A target band gap among crystals of two elements

The question: which of 9 crystals of two elements has a band gap of 1.033 eV, within 0.090 eV? The band gap is calculated with GLLB-SC in GPAW 26.7.0, for one candidate at a time. The geometries come from an earlier relaxation with r2SCAN+rVV10. For each candidate we already have the mean atomic mass:

| candidate | mean atomic mass (u) |
|---|---|
| ZrI2 (Pmn2_1) | 115.0 |
| PbS (P6_3mc) | 119.6 |
| SnO (Pbcm) | 67.4 |
| PbTe (Cmcm) | 167.4 |
| TlF (Pbcm) | 111.7 |
| PbS (rock salt) | 119.6 |
| WSe2 (P6_3/mmc) | 113.9 |
| Se2C (rutile) | 56.7 |
| B2Se3 (R-3c) | 51.7 |

We use a rule from earlier results for crystals of two elements. A higher mean atomic mass usually comes with a smaller band gap. This guides the choice.

We begin with SnO. It gives 2.802 eV. The result is above the target. We move to WSe2, with a higher mean atomic mass of 113.9 u. Its result is 1.580 eV. This is above the target. Next comes PbS (P6_3mc), whose mean atomic mass is higher: 119.6 u. It gives 1.072 eV. This is the crystal we were looking for.